Calculations with VASP 6.6.1 at the PBE level are used to find the strain along [100] under uniaxial stress at which Cd2Pb8Te5S5 (Cm) has a uniaxial stress of -1.120 GPa ± 0.100 GPa. The data set contains runs at -2, -1, +1 and +2 % and at no other settings.

The first run, at -1 %, gives -0.537 GPa.

Value so far: too high. Physically, more stretching needs more tensile stress. The search therefore moves to -2 %, with the result -1.126 GPa.

The result matches -1.120 GPa within the tolerance. The search ends after two runs.

Interpolating between the calculated points gives about -1.99 % for exactly -1.120 GPa.